At which share of Na replaced by K does the volume per atom of NaN3 (C2/m) reach 14.4 Å³, within 0.3 Å³? Calculations with PBEsol in VASP answer this. Only the settings 0, 33.3, 66.7 and 100 % are available for runs.

At 100 %, the first run yields 20.2 Å³. The first run used a setting at one end of the available range, and its result was too high. Only settings on one side of it remain, so the next run uses 33.3 %, which gives 16.1 Å³. The last two results, joined by a straight line, reach the target at about 6 %. A run at 0 %, the nearest setting, gives 14.4 Å³. The target, 14.4 Å³, is reached within the tolerance, so the search ends.